Density of states near the Fermi level of Y (hcp) as a function of pressure

We look for the pressure at which Y (hcp) has a density of states near the Fermi level of 1.996 states/eV per atom. A deviation of up to 0.009 states/eV per atom is accepted. Each run is a WC calculation with FLEUR MaX-R8.1. Before these calculations, all structures had been relaxed with PBE. Runs are only possible at 0, 2, 4 and 8 GPa.

The first run, at 4 GPa, gives 1.915 states/eV per atom. We are below the target. With one point the direction is unclear, so the next run is at 8 GPa. It yields 1.804 states/eV per atom. A linear estimate from the last two points puts the target near 1.1 GPa. We run 2 GPa, the closest setting. It gives 1.951 states/eV per atom. From a linear estimate, the target lies at about 0.2 GPa. We pick 0 GPa, the nearest available setting, and get 1.991 states/eV per atom. This matches 1.996 states/eV per atom within the tolerance. No further runs are needed.